This search uses SevenNet-0 in SevenNet 0.13.0 to calculate the volume per atom of 11 crystals of space group Pmmm, one at a time, until one comes to 15.54 Å³ within 0.20 Å³. Each candidate's mean atomic mass is already available. Here they are.

| candidate | mean atomic mass (u) |
|---|---|
| FeCoPt2 | 126.2 |
| CoNiPd4Sn2 | 97.6 |
| NiPt3S4 | 96.5 |
| Nb4As3C | 76.1 |
| NbWO5 | 51.0 |
| ZrSiGe2O8 | 32.7 |
| TaNbO4 | 56.3 |
| HfTi3O8 | 37.5 |
| NiCu7Ag2Pt2 | 92.5 |
| Zr2SiGeO8 | 34.3 |
| SiGe2SnO8 | 35.0 |

Earlier results for crystals of space group Pmmm show that those with a higher mean atomic mass mostly have a larger volume per atom, which helps guide the choice.

Candidate one is HfTi3O8, and it gives 11.23 Å³. Since the value falls short, we turn to NiCu7Ag2Pt2, with a higher mean atomic mass of 92.5 u. The result is 13.33 Å³. Below target. Next is CoNiPd4Sn2, chosen for its higher mean atomic mass (97.6 u), and it gives 15.43 Å³. This crystal fits the target, and the search ends here.